Runs with PBE in VASP are to find the biaxial strain in the (001) plane at which the band gap of ZrHfO4 (P2_1) is 3.936 eV, within 0.020 eV. Before these runs, each structure was relaxed with PBEsol. Settings other than -1.2, 0, +1.2 and +2.4 % cannot be run.

Beginning at +2.4 %: 3.866 eV. Value too low at the extreme setting of the first run. That leaves settings on one side only. Next: +1.2 %, giving 3.984 eV. Between +1.2 % and +2.4 % the result crosses the target of 3.936 eV, but both miss the tolerance, and there is no setting between them. Best result: 3.984 eV, for +1.2 %. A straight line between the two reaches the target near +1.7 %.